Among 9 crystals that contain nickel, we look for a formation energy of 0.22 eV/atom, allowing a tolerance of 0.03 eV/atom. The formation energy is computed with PBEsol in VASP 6.6.1, one candidate at a time.

The table below lists the known mean atomic mass of every candidate.

| candidate | structure | mean atomic mass (u) |
|---|---|---|
| NbZn2Ni9 | P4/mmm | 62.66 |
| CoNiW2 | P4/mmm | 121.33 |
| CrNiP | P-62m | 47.22 |
| CoNiCu4Ag2 | P4/mmm | 73.44 |
| InNi2CuBi | P3m1 | 100.95 |
| Ni7Pt | C2/m | 75.74 |
| Ni3Si2Ge | Pm | 50.81 |
| Co2NiPtSi8 | C2/m | 49.69 |
| Mn3CoNi8 | Pmmm | 57.77 |

In crystals that contain nickel, as earlier results show, those with a higher mean atomic mass mostly also have a higher formation energy. The search is directed accordingly. A first calculation for InNi2CuBi yields 0.00 eV/atom. Since the result is too low, the next candidate should have a higher mean atomic mass. We choose CoNiW2, with 121.33 u, and obtain 0.22 eV/atom. CoNiW2 meets the target with 0.22 eV/atom, after two runs.